# A crystal with a chosen minimum direct gap among crystals of three elements

Which of these 11 crystals of three elements comes to a minimum direct gap of 1.262 eV, within 0.100 eV? Each is calculated in turn with PBE+D2 using Quantum ESPRESSO. All structures were taken after a relaxation with PBEsol.

Below, the mean atomic mass is listed for each candidate. These values are already known.

```
candidate  structure  mean atomic mass (u)
ScGaN2          R-3m                    36
Zn3CdO4         P3m1                    47
V2ZnO6            C2                    29
ScIn3N4        P-43m                    56
Al2SbP           R3m                    52
MoSiSn        P3_212                    81
VCu3Se4        P-43m                    70
MgTiO3           R-3                    24
VCu3S4         P-43m                    46
ScIn3N4        Pm-3m                    56
Cd4SeS3         P3m1                    78
```

Previous work on crystals of three elements shows that their mean atomic masses and minimum direct gaps mostly move in opposite directions, which guides the selection.

The calculation for ScGaN2, the first candidate, gives 2.897 eV. To lower the result, we choose ScIn3N4 (P-43m), whose mean atomic mass of 56 u is higher. The calculation gives 1.202 eV. That settles the search: this crystal is the one wanted.